A survey of crystals that contain silicon for a chosen mean nearest-neighbour distance

We seek, among 9 crystals that contain silicon, a crystal whose mean nearest-neighbour distance equals 1.859 Å to within 0.040 Å, calculating the mean nearest-neighbour distance of each candidate in turn with SevenNet 0.13.0 using SevenNet-0.

Listed below is the known mean atomic mass of each candidate crystal.

| candidate | structure | mean atomic mass (u) |
|---|---|---|
| HfSi2SnO8 | C2 | 40.1 |
| SiO2 | P3_121 | 20.0 |
| TaAlSiGeO8 | I-4m2 | 36.4 |
| NbVSi4 | C2/m | 42.7 |
| Si4GeSnN8 | Pm | 29.7 |
| Al4SiSnO10 | Amm2 | 25.9 |
| Si3GeO8 | C2 | 23.7 |
| MgAg2SiTe4 | I-4 | 97.3 |
| Ti3Co3Si2Ge | P-6 | 49.9 |

Since earlier results for crystals that contain silicon show that those with a higher mean atomic mass mostly have a larger mean nearest-neighbour distance, the mean atomic mass of each candidate offered a guide to where its mean nearest-neighbour distance would lie.

Beginning with MgAg2SiTe4, one obtains a mean nearest-neighbour distance of 2.658 Å. Because the last value is too high, NbVSi4 is chosen next for its lower mean atomic mass of 42.7 u, yielding 2.591 Å. As the result exceeds the target, the search turns to a crystal with a lower mean atomic mass, namely SiO2 (20.0 u), and obtains 1.626 Å. A straight line through the last two results puts the target at a mean atomic mass of about 25.5 u. Of the remaining candidates, Al4SiSnO10 comes nearest with 25.9 u, and it gives 1.843 Å. This value matches the target of 1.859 Å within the tolerance, so this crystal is the one sought.